We search for the pressure that brings the minimum direct gap of Li2Se (antifluorite) to 5.77 eV ± 0.03 eV. All runs use G0W0@PBE in VASP. The geometries used here come from a prior PBEsol relaxation. Only the settings 0, 1.5, 3 and 6 GPa can be used.

We start at 0 GPa. The result is 5.13 eV.

The search started at an end of the range. That result is too low. The remaining settings all lie on one side. We run 3 GPa next and obtain 5.47 eV.

From a straight line through the last two points, the target lies at about 5.6 GPa. The run at 6 GPa gives 5.76 eV.

This lies within the tolerance. The search stops here, after three runs.